Among 10 crystals of space group P6/mmm that contain molybdenum, we seek one whose density is 15.86 g/cm³, to within 0.30 g/cm³. Each candidate is calculated in turn with PBE, using the unnamed plane-wave code. The mean atomic mass of each candidate is already known and is listed below.

```
candidate  mean atomic mass (u)
Mo3H                      72.21
Zr3MoGe                   88.45
Co2Mo                     71.27
CuMo2                     85.15
Mo2Se5                    83.82
Cu5Mo                     68.95
IrMo2                    128.04
Hf2Mo                    150.98
MoGe                      84.29
Ir4Mo                    172.97
```

The choice is guided by a tendency seen in earlier results for crystals of space group P6/mmm that contain molybdenum: a higher mean atomic mass mostly goes with a higher density.

We begin with Zr3MoGe, for which the calculation gives 5.31 g/cm³.

As the result is too low, we proceed to Ir4Mo, whose mean atomic mass of 172.97 u is higher. The calculation gives 15.94 g/cm³.

This meets the requirement, and the search is complete after two runs.